The task is to find, among 15 crystals that contain gallium, one with a formation energy of -1.19 eV/atom within 0.07 eV/atom. The formation energy is calculated with PBE in Quantum ESPRESSO, candidate by candidate.

The mean atomic mass of each candidate is already known:

```json
[
  {"candidate": "Al4GaIn3N8", "structure": "P1", "mean atomic mass (u)": 40},
  {"candidate": "Sc2AlGaN4", "structure": "Cm", "mean atomic mass (u)": 30},
  {"candidate": "Cr2GaCo", "structure": "Heusler", "mean atomic mass (u)": 58},
  {"candidate": "Al5GaP6", "structure": "Pmm2", "mean atomic mass (u)": 33},
  {"candidate": "Sc4GaInN6", "structure": "C2/m", "mean atomic mass (u)": 37},
  {"candidate": "ZnGa2Pt", "structure": "P-3m1", "mean atomic mass (u)": 100},
  {"candidate": "AlGaIn4AsP5", "structure": "Cm", "mean atomic mass (u)": 65},
  {"candidate": "GaIn5SbAs4P", "structure": "Pm", "mean atomic mass (u)": 91},
  {"candidate": "GaN", "structure": "WC type", "mean atomic mass (u)": 42},
  {"candidate": "Ga5In3Sb8", "structure": "P3m1", "mean atomic mass (u)": 104},
  {"candidate": "Zn3AlGa2Tl3O12", "structure": "Cm", "mean atomic mass (u)": 56},
  {"candidate": "GaInO3", "structure": "R-3c", "mean atomic mass (u)": 47},
  {"candidate": "Ga2Ge2O7", "structure": "C2/c", "mean atomic mass (u)": 36},
  {"candidate": "AlGa2In2N5", "structure": "C222", "mean atomic mass (u)": 47},
  {"candidate": "AlGa3AsP3", "structure": "Amm2", "mean atomic mass (u)": 50}
]
```

The choice is guided by earlier results for crystals that contain gallium: there, a higher mean atomic mass mostly means a higher formation energy.

1. The first candidate is GaN, with a formation energy of 0.49 eV/atom.
2. This is too high, so next is a crystal with a lower mean atomic mass: Sc2AlGaN4, with 30 u. It gives -1.18 eV/atom.

With the target, -1.19 eV/atom, met, this is the crystal sought. The search ends after two runs.